Task: among 14 crystals of three elements, find one whose minimum direct gap is 0.77 eV, within 0.10 eV. The minimum direct gap comes from r2SCAN+D3(BJ) calculations in GPAW, done one at a time.

For each candidate, the volume per atom is already known from previous calculations. The table lists these values.

\begin{tabular}{lrr}
\hline
candidate & structure & volume per atom (Å³) \\
\hline
AlB3N4 & Pmm2 & 10.3 \\
In2TlP3 & I-4m2 & 25.9 \\
AlHO2 & Cmc2\_1 & 7.9 \\
MoTe4Br & P-1 & 30.2 \\
ZnPS3 & C2/m & 19.6 \\
MgCdSe2 & P3m1 & 27.1 \\
KNaTe & P4/nmm & 33.9 \\
MgSnO2 & Pm & 15.7 \\
Ca3SbP & Pmm2 & 34.1 \\
MgTiS3 & P4mm & 24.4 \\
SnAsBr & P3m1 & 28.4 \\
AlB3As4 & Imm2 & 20.6 \\
Na3PS4 & I-43m & 20.5 \\
ZrGeTe4 & Cmc2\_1 & 29.6 \\
\hline
\end{tabular}

In crystals of three elements, as earlier results show, the minimum direct gap mostly falls as the volume per atom rises: a larger volume per atom goes with a smaller minimum direct gap. This guides the search.

1. First comes SnAsBr, with a minimum direct gap of 1.14 eV.
2. The value lies above the target, so the next candidate needs a larger volume per atom. MoTe4Br, with 30.2 Å³, gives 1.02 eV.
3. Too high. The search moves to a larger volume per atom and takes KNaTe (33.9 Å³). Its result is 2.71 eV.
4. The value for KNaTe moved the wrong way. The rule of thumb based on the volume per atom is only a guide, and the search continues. Since the value is too high, Ca3SbP is chosen next for its larger volume per atom, 34.1 Å³. It gives 0.78 eV.

This is the crystal the search was aiming for.